Which of 12 crystals of space group Pm-3m has a density of states near the Fermi level of 0.314 states/eV per atom, within 0.030 states/eV per atom? I calculate the density of states near the Fermi level one candidate at a time with LDA in SIESTA 5.4.2. I used structures that had already been relaxed with PBEsol. The mean atomic mass is already known for each candidate, as listed below.

| candidate | mean atomic mass (u) |
|---|---|
| Zr4C3N | 51.9 |
| Mn3PdN | 57.0 |
| PdCu3N | 62.2 |
| MgNi3C | 42.5 |
| Cr4C3N | 32.3 |
| Hf3CrN4 | 80.4 |
| Hf3InN4 | 88.3 |
| Hf4C3N | 95.5 |
| ZrHf3N4 | 85.3 |
| Hf3TiN4 | 79.9 |
| Cd3PdN | 91.5 |
| V4C3N | 31.7 |

I rely on a trend from earlier results for crystals of space group Pm-3m: those whose mean atomic mass is higher mostly have a density of states near the Fermi level that is lower.

Starting with Hf4C3N, I obtain 0.173 states/eV per atom.

That is too low, so I turn to a crystal with a lower mean atomic mass: ZrHf3N4, at 85.3 u. It gives 0.306 states/eV per atom.

This is the crystal I was looking for, so the search ends here.